Locating a target minimum direct gap within crystals of space group I-42d

Among 11 crystals of space group I-42d, a crystal with a minimum direct gap of 10.11 eV (tolerance 0.20 eV) is sought. Each candidate is calculated separately with G0W0@PBE in VASP 6.6.1. Atomic positions and cell parameters were taken from a preceding PBEsol relaxation.

For guidance, the previously known mean atomic mass of each candidate is listed.

```json
[
  {"candidate": "MgZnO2", "mean atomic mass (u)": 30.42},
  {"candidate": "BeGeP2", "mean atomic mass (u)": 35.90},
  {"candidate": "InBN2", "mean atomic mass (u)": 38.41},
  {"candidate": "GeSe2", "mean atomic mass (u)": 76.86},
  {"candidate": "SnS2", "mean atomic mass (u)": 60.94},
  {"candidate": "SiS2", "mean atomic mass (u)": 30.74},
  {"candidate": "SnSe2", "mean atomic mass (u)": 92.22},
  {"candidate": "ScInN2", "mean atomic mass (u)": 46.95},
  {"candidate": "LiPN2", "mean atomic mass (u)": 16.48},
  {"candidate": "SnO2", "mean atomic mass (u)": 50.24},
  {"candidate": "LiBO2", "mean atomic mass (u)": 12.44}
]
```

For crystals of space group I-42d, earlier results indicate that mean atomic mass and minimum direct gap mostly move in opposite directions: a higher mean atomic mass goes with a smaller minimum direct gap. This relation is used to select candidates. For LiPN2, the first crystal calculated, the minimum direct gap comes out as 6.19 eV. To raise the result, LiBO2 is chosen, whose mean atomic mass is lower (12.44 u). Its value is 9.98 eV. The value lies within the tolerance around the target of 10.11 eV, so this crystal is the one sought.